From 13 crystals that contain lanthanum, a crystal is to be identified whose longitudinal speed of sound is 5.9 km/s, within 0.1 km/s. The longitudinal speed of sound is obtained one candidate at a time from SevenNet-l3i5 calculations in SevenNet 0.13.0.

Earlier calculations give the following values of mean nearest-neighbour distance for the candidates.

| candidate | structure | mean nearest-neighbour distance (Å) |
|---|---|---|
| LaRe2SiC | Cmcm | 2.2453 |
| La2HS2F | P-6m2 | 2.6038 |
| LaAuPb | P6_3mc | 3.0148 |
| LaScAu2O4 | C2/m | 2.0964 |
| La2ScInO6 | C2/m | 2.1658 |
| La2AlFeO6 | Fm-3m | 2.0655 |
| La4B2NO4 | Cm | 1.9304 |
| LaYAl2O6 | P2_1/c | 1.8659 |
| LaN | rock salt | 2.6536 |
| LaYAl2O6 | P-3m1 | 1.9598 |
| LaYTa2O8 | P2 | 2.0069 |
| La2YAu3O6 | C2/m | 2.1205 |
| LaAlSe3 | cubic perovskite | 2.6700 |

Among crystals that contain lanthanum, the longitudinal speed of sound has in earlier results mostly fallen as the mean nearest-neighbour distance rises, and the search is guided accordingly. Starting with La2HS2F, the calculated longitudinal speed of sound is 4.9 km/s. To raise the result, the search moves to a smaller mean nearest-neighbour distance: La2ScInO6, with 2.1658 Å, gives 5.9 km/s. This crystal is therefore the one sought, and the search ends.